**PbSe (rock salt): the share of Se replaced by S that gives a wanted Debye temperature**

Question: which share of Se replaced by S gives PbSe (rock salt) a Debye temperature of 204 K, to within 1 K? Runs with CP2K at the PBEsol level settle it. No setting other than 0, 25, 50, 75 and 100 % can be run.

The first run, at 100 %, gives 229 K.
Since the first run was already at an end of the range and came out too high, all remaining settings lie on one side. 75 % is next and gives 222 K.
A straight line through the last two runs reaches the target near 11 %. The nearest available setting, 0 %, gives 204 K.
This lies close enough to the target of 204 K, and the search is complete after three runs.